I looked for a crystal among 9 crystals of the Cu3Au type with a density of 8.804 g/cm³, give or take 0.500 g/cm³. Each candidate was calculated in turn with PBE in the unnamed code. The table below lists the mean atomic mass of each candidate, which was already known.

| candidate | mean atomic mass (u) |
|---|---|
| MgAs3 | 62.3 |
| HfRe3 | 184.3 |
| Hf3Cu | 149.8 |
| Sc3H | 34.0 |
| K3Rh | 55.1 |
| GaSi3 | 38.5 |
| Pd3Cl | 88.7 |
| TiAl3 | 32.2 |
| SrIr3 | 166.1 |

The choice follows a trend seen earlier among crystals of the Cu3Au type, where a higher mean atomic mass mostly goes with a higher density.

I began with K3Rh and got 2.458 g/cm³. Too low. I moved to Pd3Cl, whose mean atomic mass is higher at 88.7 u, and got 8.930 g/cm³. That is close enough to 8.804 g/cm³, so the search ends with this crystal.